Which biaxial strain in the (0001) plane gives WMoSe2S2 (P-6m2) the wanted volume per atom

We search for the biaxial strain in the (0001) plane that brings the volume per atom of WMoSe2S2 (P-6m2) to 17.526 Å³, allowing 0.030 Å³, using PBEsol+D3(BJ)-ATM in the unnamed code. Calculations can be done at -1, -0.5, 0, +0.5 and +1 % only, which sets the resolution of the answer.

The first run, at 0 %, gives 17.673 Å³. So far the result is too high. It is known that stretching a crystal usually gives it more volume. This points to -1 % as the next setting, which yields 17.390 Å³. The straight line through the last two results meets the target at roughly -0.52 %. Running at the nearest setting, -0.5 %, gives 17.533 Å³. This is within the tolerance, so the search stops here.